Among 8 crystals of space group C2/c, which one reaches an effective hole mass of 1.0 mₑ, to within 0.1 mₑ? Candidates are calculated one by one with PBE in CP2K. Structural relaxation was done beforehand with PBEsol.

Below, the candidates are listed with their band gap, taken from earlier calculations.

```json
[
  {"candidate": "Cd2As3I", "band gap (eV)": 0.8},
  {"candidate": "Pb2TeO5", "band gap (eV)": 1.9},
  {"candidate": "Pb2TeS5", "band gap (eV)": 0.5},
  {"candidate": "NbAlO4", "band gap (eV)": 2.6},
  {"candidate": "MgTeH2O5", "band gap (eV)": 2.7},
  {"candidate": "KSbO2", "band gap (eV)": 1.9},
  {"candidate": "Sn2TeO5", "band gap (eV)": 1.1},
  {"candidate": "Ca2TeO5", "band gap (eV)": 2.5}
]
```

Among crystals of space group C2/c, the band gap and the effective hole mass have mostly risen together in earlier results: where the band gap is larger, the effective hole mass is usually larger. The search uses this as a guide.

First candidate: Cd2As3I, with an effective hole mass of 0.5 mₑ. Too low, so I pick Sn2TeO5, whose band gap is larger at 1.1 eV. Its result is 1.0 mₑ. The search is complete after two runs, since this crystal is the one that was looked for.